The question here is at which pressure the minimum direct gap of Sn3N4 (Fd-3m) reaches 1.39 eV, within 0.03 eV. We answer it with LDA calculations in CP2K. The list of possible settings is short: 0, 3, 6, 9 and 12 GPa. Nothing outside that list can be run.

First we try 0 GPa. The result is 0.97 eV.

Since the first run sat at one end of the range and its value was already too low, there is only one direction left to go. So we move to 3 GPa, which gives 1.14 eV.

Closer, but not there yet. Going further, to 9 GPa, gives 1.45 eV.

The target lies between the results at 3 GPa and 9 GPa, so we try 6 GPa, which sits between them. It gives 1.30 eV.

So the search ends without a setting that works. The results for 6 GPa and 9 GPa sit on either side of 1.39 eV, and each is outside the tolerance. Of the two, 9 GPa comes closest, with 1.45 eV. Drawing a straight line between them, we would reach the target at roughly 7.8 GPa.

Here are all the runs described above, in the order they were made.

| pressure (GPa) | minimum direct gap (eV) |
|---|---|
| 0 | 0.97 |
| 3 | 1.14 |
| 9 | 1.45 |
| 6 | 1.30 |